Calculations with PBEsol in VASP are used to identify the pressure that brings the lattice parameter a of Si (diamond) to 5.37 Å, within 0.01 Å. The set of permitted settings comprises 0, 1, 2 and 4 GPa and nothing beyond these.

An initial calculation at 0 GPa yields 5.44 Å. It is known that pressure usually shortens the lattice parameters. As the value at this stage is too high, the search proceeds to 2 GPa, which gives 5.40 Å. Drawing a straight line through the two most recent runs gives an estimate of about 3.5 GPa. Of the available settings, 4 GPa lies nearest, and the run there gives 5.36 Å. The target is thereby reached within the tolerance, and the search closes after three runs.